Question: at which pressure does the lattice parameter c of Al5AuW2 (P4/mmm) reach 8.1863 Å, within 0.0100 Å? Calculations with PBE in VASP answer it. Calculations can be done at 0, 5, 10 and 15 GPa and at no other settings.

The first run, at 0 GPa, gives 8.2827 Å. The current result is too high. This points to 10 GPa, because pressure usually shortens the lattice parameters, and the run at 10 GPa gives 8.1049 Å. A straight line through the two latest runs hits the target at about 5.4 GPa. At 5 GPa, the nearest available setting, the result is 8.1881 Å. This meets the target of 8.1863 Å within tolerance, and no further runs are needed.